Finding a target substitution energy among nitrogen-doped crystals

Among 9 nitrogen-doped crystals, we want one whose substitution energy is 1.921 eV, within 0.300 eV. The substitution energy is calculated for each candidate in turn, with PBEsol in VASP 6.6.1.

Here is the change in volume per atom of each candidate, taken from earlier calculations:

```
candidate,crystal structure,defect,change in volume (%)
Zr4Al2CS,P-3m1,"N-doped, cell of 32 atoms",-0.821
PtIrO4,Cmmm,"N-doped, cell of 24 atoms",-0.223
Al2O3,R-3c,"N-doped, cell of 40 atoms",0.648
Cd4SeS3,P3m1,"N-doped, cell of 32 atoms",-2.926
IrRuO4,Cmmm,"N-doped, −1.5% biaxial strain in the (100) plane, cell of 24 atoms",0.082
SrPd3O4,Pm-3n,"N-doped, cell of 32 atoms",-0.032
ScCrC2,P6_3/mmc,"N-doped, cell of 32 atoms",-0.308
Sr2Sc2As2C,P-6m2,"N-doped, cell of 28 atoms",-0.862
ZrHfO4,Pc,"N-doped, cell of 24 atoms",0.359
```

Within nitrogen-doped crystals, the substitution energy is mostly higher when the change in volume per atom is larger, based on earlier results. We lean on that here.

Our first run is on N-doped ScCrC2, which gives -0.502 eV. We fell short, so the next pick has a larger change in volume per atom. That is N-doped Al2O3, with 0.648 %, giving 5.562 eV. The straight line through the two most recent results hits the target at about 0.074 % in change in volume per atom. Nearest remaining is N-doped IrRuO4, at 0.082 %, giving 1.967 eV. This crystal fits the requirement, which wraps up the search after three runs.